## Adjustment of the mean nearest-neighbour distance of TaNb3C2N2 (I4/mmm) through the biaxial strain in the (001) plane

Calculations with PET-OMat-S, performed in UPET, are used to find the biaxial strain in the (001) plane that brings the mean nearest-neighbour distance of TaNb3C2N2 (I4/mmm) to 2.2014 Å within 0.0010 Å. The set of settings for which runs are possible is limited to -1.5, -1, -0.5 and 0 %.

A first run at 0 % gives 2.2247 Å.

Because stretching a crystal usually moves its atoms apart, and the current value is too high, the search was moved to -1 %. There, 2.2121 Å was obtained.

A linear estimate from the last two runs places the target at about -1.85 %. The calculation is therefore performed at -1.5 %, the closest available setting, and yields 2.2009 Å.

Since the deviation from 2.2014 Å is within the tolerance, this setting was accepted and the search was terminated after three runs.